The question was at which thickness of a film with (10-10) faces the electron affinity of AlN (wurtzite) reaches 2.58 eV, within 0.01 eV. It was answered by calculations with HSE06@PBE in GPAW. Before these calculations, the structures were relaxed with r2SCAN. The answer has to be looked for among 8.1, 10.8, 13.6 and 16.3 Å, since runs are possible at these settings only.

The first run, at 16.3 Å, gave 2.49 eV. Since the first run already used an extreme setting and its value came out too low, the search could only continue in one direction. The next run was made at 13.6 Å, which gave 2.52 eV.

The step brought the value closer, but not close enough, so 8.1 Å was tried next, further in the same direction. It gave 2.67 eV. The results at 8.1 Å and 13.6 Å lie on either side of the target. A run at 10.8 Å, in between, gave 2.58 eV. This lies within the tolerance, and the search was stopped after four runs.